The question addressed is which biaxial strain in the (001) plane brings the mean nearest-neighbour distance of CuO (P4_2/mmc) to 1.9765 Å, within 0.0008 Å. Answers are obtained from PBE calculations carried out in GPAW. Within this study, a crystal can be evaluated at 0, +1, +2 and +3 % only.

The first run, at 0 %, gives 1.9656 Å. So far the value is too low. It is known that stretching a crystal usually moves its atoms apart. The search therefore moves to +2 %, and the result is 1.9761 Å. The result lies within the tolerance, so the search is concluded.